This search looks for the pressure giving AlIn2As2P (Cm) a band gap of 2.108 eV, with a tolerance of 0.020 eV. Each run is a GLLB-SC calculation in GPAW. The crystal structures had been relaxed beforehand with LDA. Worth bearing in mind that runs are limited to 0, 1.5, 3 and 4.5 GPa.

The first run, at 0 GPa, gives 1.672 eV. As the opening run used the end-most setting and the result was too low, the search can only go one way from here. 1.5 GPa gave 1.828 eV. By a linear estimate the target sits at about 4.2 GPa, so the next run is at the nearest available setting, 4.5 GPa. Result: 2.107 eV. Inside the tolerance, so no further runs are needed. Three runs in all.

Summary of the runs, in chronological order:

| pressure (GPa) | band gap (eV) |
|---|---|
| 0 | 1.672 |
| 1.5 | 1.828 |
| 4.5 | 2.107 |